**Choosing the biaxial strain in the (10-10) plane at which Zn2HgTe2Se (P3m1) attains a required band gap**

We want the biaxial strain in the (10-10) plane at which Zn2HgTe2Se (P3m1) has a band gap of 0.241 eV, within 0.020 eV. To find it, runs are made with r2SCAN in the unnamed code. Calculations can be run only at the following settings: 0, +1.5, +3 and +4.5 %.

At 0 %, the starting point, the result is 0.470 eV.
With the first setting already at the limit of the range and its result too high, every remaining candidate lies on one side. Next in line is +1.5 %, with a result of 0.351 eV.
The last two points, joined by a straight line, reach the target at about +2.9 %. The closest available setting, +3 %, gives 0.243 eV.
This is within the tolerance of the target, and the search is complete.